Target: a volume per atom of 21.8 Å³ (within 0.4 Å³) for Li (bcc). The pressure is varied and each setting is calculated with PBEsol in the unnamed code. The answer is limited to the computed settings, which are -1, 0, 3 and 7.5 GPa.

The first run, at 0 GPa, gives 20.2 Å³. The last result is too low. As pressure lowers the volume per atom, the next candidate is -1 GPa, whose run gives 22.0 Å³.

With this run the target of 21.8 Å³ is reached within the tolerance, after two runs in all. Exactly 21.8 Å³ would lie at about -0.89 GPa, interpolated between the runs.